### Screening crystals of space group R-3m for a target longitudinal speed of sound

The task is to find, among 8 crystals of space group R-3m, one with a longitudinal speed of sound of 3.40 km/s to within 0.10 km/s. I run PET-OMat-S in UPET for one candidate after another. From earlier calculations I already have the volume per atom for every candidate:

```
candidate  volume per atom (Å³)
Nb2Ru3N5                   10.2
In2AsP                     22.5
YTlSe2                     29.5
CoIrSi4                    14.3
PdRuSi4                    15.7
Ga2AsP                     18.4
Al2AsP                     17.5
Al4Te3                     24.8
```

In earlier results for crystals of space group R-3m, the longitudinal speed of sound mostly went down when the volume per atom went up. This guides the search.

The first candidate is CoIrSi4, with a longitudinal speed of sound of 5.70 km/s.

Above the target. A crystal with a larger volume per atom comes next, Al4Te3 with 24.8 Å³, giving 4.08 km/s.

A straight line through the last two results puts the target at a volume per atom of about 29.2 Å³. Of the candidates left, YTlSe2 comes nearest, with 29.5 Å³, and it gives 3.33 km/s.

That matches the target of 3.40 km/s within the tolerance, and I stop after three runs.